We want the share of Si replaced by Al at which Si5GeSn2 (Cm) has a lattice parameter b of 8.137 Å, give or take 0.005 Å. To find it we run PBEsol calculations with Quantum ESPRESSO 7.5. Now, runs can be done at 0, 5, 10 and 20 %, but not at any other setting.

First we try 20 %. That gives 8.263 Å. The first run lay at the limit of the available settings, and its value is too high. Of the settings left, 5 % is taken next. The result is 8.139 Å. That is within the tolerance of the target, so the search stops here.